# Tuning the mean nearest-neighbour distance of CuPd (CsCl type) by biaxial strain in the (111) plane

The mean nearest-neighbour distance of CuPd (CsCl type) is to be brought to 2.5778 Å, within 0.0020 Å, by choosing the biaxial strain in the (111) plane. The calculations use the unnamed code with HSE06. Calculations can be done at -1.5, -1, -0.5 and 0 % and at no other setting.

The search begins at -1.5 %, with a result of 2.5675 Å. It is known that stretching a crystal usually moves its atoms apart. With the current value too low, the search continues at -0.5 %, which yields 2.5886 Å. A straight line through the last two runs reaches the target at about -1.01 %. The nearest setting available is -1 %, which gives 2.5779 Å. This is within the tolerance, and the search ends.